Which of 8 crystals of space group Cc has a volume per atom of 10.393 Å³, within 0.600 Å³? To answer this, LDA calculations in VASP were run for one candidate at a time. Known values of the mean atomic mass for the candidates were as follows.

| candidate | mean atomic mass (u) |
|---|---|
| Ga2Te3 | 104 |
| Al2Te3 | 87 |
| Cu2SnS3 | 57 |
| PdPtSi2 | 89 |
| Li2SeO3 | 23 |
| In2Te3 | 122 |
| ZnCdSb3I | 112 |
| AlIn3As4 | 84 |

Among crystals of space group Cc, a higher mean atomic mass had mostly gone with a larger volume per atom in earlier results. The search used this as a guide, within crystals of space group Cc only.

The first calculation, for Al2Te3, returned 30.452 Å³.

Above target, so the search moved to a lower mean atomic mass: Li2SeO3 (23 u) gave 10.784 Å³.

It matched 10.393 Å³ within the tolerance, which identified it as the crystal looked for. The search took two runs.